**The share of P replaced by Si at which B6AsP5 (Cm) attains a prescribed maximum gap near the Fermi level**

At which share of P replaced by Si does B6AsP5 (Cm) reach a maximum gap near the Fermi level of 1.28 eV, within 0.03 eV? This is answered with r2SCAN calculations in GPAW. Only the settings 0, 6.67, 10 and 20 % are available for calculation.

The first run, at 6.67 %, gives 1.21 eV. The value is too low. The direction is not yet known, so a further run is made at 20 %. It yields 0.58 eV. The last step went the wrong way. The next run is at 0 %, on the other side, and gives 1.34 eV. The results for 0 % and 6.67 % lie on either side of the target of 1.28 eV. These two settings are neighbours in the available set. Both results miss the tolerance. The nearer one belongs to 0 % and equals 1.34 eV. The target would be reached at about 3.1 % on a straight line between them.